# Which biaxial strain in the (001) plane gives Al2GaAs3 (Imm2) the wanted volume per atom

At which biaxial strain in the (001) plane does the volume per atom of Al2GaAs3 (Imm2) reach 23.524 Å³, within 0.040 Å³? This is answered with PBEsol calculations in GPAW 26.7.0. Calculations can be carried out only at the following settings: 0, +1, +2 and +3 %.

A first run at +2 % yields 23.434 Å³. It is known that stretching a crystal usually gives it more volume. With the current value too low, the search moves to +3 %, and the run returns 23.640 Å³. Between the neighbouring settings +2 % and +3 % lies the target of 23.524 Å³, but neither result is within the tolerance. The nearest result belongs to +2 %, at 23.434 Å³. Interpolating linearly between the two gives about +2.4 % as the point where the target would be reached.